The share of Al replaced by In at which ScAl3O6 (R3) reaches the elastic constant C33 I was after

My question here is simple: what share of Al replaced by In brings the elastic constant C33 of ScAl3O6 (R3) to 214.7 GPa, give or take 6.0 GPa? To find out, I ran MACE-MPA-0+D3(BJ) calculations in MACE 0.3.16. Only the following settings could be computed: 0, 33.3, 66.7 and 100 %.

My first run, at 66.7 %, gives 244.0 GPa. Too high, but a single run does not show which way the value moves. A second run at 33.3 % gives 290.7 GPa. A straight line through the last two runs reaches the target at about 88 %. The nearest setting available is 100 %, and it gives 214.8 GPa. That result lies within the tolerance, so three runs were all it took.